# Finding the strain along [0001] under uniaxial stress that gives Li2NbBiO6 (R3) a chosen band gap

The goal here is to find the strain along [0001] under uniaxial stress at which Li2NbBiO6 (R3) has a band gap of 3.228 eV, within 0.004 eV. We answer this with GLLB-SC, using GPAW. Before these calculations, the structures had been relaxed with another method, PBEsol. Keep in mind that the settings are fixed in advance. Only 0, +0.5, +1 and +1.5 % can be used.

At 0 %, the first run gives a value of 3.256 eV. The first run used a setting at one end of the range, and its value came out too high. Only settings on one side remain, so the next run uses +0.5 %. It gives 3.229 eV. With this result close enough to 3.228 eV, the search ends after two runs.